The biaxial strain in the (0001) plane at which Al2GaAs2P (P3m1) reaches a target band gap

The question here is which biaxial strain in the (0001) plane gives Al2GaAs2P (P3m1) a band gap of 2.155 eV, within 0.030 eV. We calculate the band gap with GLLB-SC, using GPAW 26.7.0. For the geometry, we rely on a prior relaxation with PBEsol. The calculations are possible at -3.6, -2.4, -1.2 and 0 % and at no other setting.

The search starts at 0 %, where the result is 2.260 eV.

I start at one end of the range, and the result is too high. This leaves settings on one side only. With −2.4 %, the value becomes 1.930 eV.

A linear estimate from the last two points puts the target at about −0.8 %. The closest setting available is −1.2 %, and it yields 2.146 eV.

This meets the target of 2.155 eV within the tolerance, and the search finishes after three runs.